### SiSn6O8 (P6_3mc): adjusting the strain along [0001] under uniaxial stress to reach a given transverse strain

We want to know the strain along [0001] under uniaxial stress for which the transverse strain of SiSn6O8 (P6_3mc) comes to 0.08 % within 0.02 %. Calculations with PET-OMat-S, carried out in UPET 0.3.1, will tell us. The set of possible settings is fixed: runs can be made at -1, -0.5, +0.5 and +1 %, but not at any other value.

Our first run is at +1 %, and it comes out at −0.20 %. Our current result is too low, and we know that a crystal that is stretched in one direction usually shrinks across it. This tells us which side of the range to search, and the next run, with +0.5 %, gives −0.11 %. The linear estimate based on the last two runs is about −0.56 %. Since −0.5 % is the nearest setting we have, we run there and find 0.09 %. The result is within the accepted tolerance, so we can stop.